**Setting the minimum direct gap of SiGeO4 (Cmmm) by adjustment of the strain along [100] under uniaxial stress**

At what strain along [100] under uniaxial stress does the minimum direct gap of SiGeO4 (Cmmm) come to 4.651 eV, within a tolerance of 0.010 eV? This is settled by calculations at the HSE06@PBE level in GPAW. The geometries used here are those obtained from an earlier relaxation with PBE. Calculations are, however, available only at -2, -1, 0, +1 and +2 %, so the answer must be drawn from these settings alone.

The first run, at 0 %, gives 4.630 eV. To learn how the value responds, a second calculation is carried out at +1 %, the first having come out too low. It yields 4.578 eV. The last step went the wrong way, so the next run is at −1 %, on the other side. It gives 4.682 eV. Although the target of 4.651 eV is bracketed by the results for −1 % and 0 %, two neighbouring settings, it is not matched within the tolerance by either. The best available is 0 %, at 4.630 eV. A linear estimate places the target at about −0.4 %.